This entry records the search for the biaxial strain in the (001) plane at which the minimum direct gap of SiO2 (P4_12_12) reaches 5.55 eV, within 0.01 eV. Each run is a PBE calculation performed in Quantum ESPRESSO. The structural parameters on which these values rest were obtained in an earlier relaxation with PBEsol. Calculations are available only at the following settings: 0, +1.2, +2.4 and +3.6 %.

At 0 %, the initial calculation yields 5.62 eV. At the extreme setting used first, the value was too high. This leaves only the settings on one side to be tried. The run at +2.4 % gives 5.50 eV.

A straight line through the last two runs reaches the target at about +1.4 %. The nearest available setting is +1.2 %, which gives 5.56 eV. The result is within the tolerance, so no further run is needed. In total, three runs were made.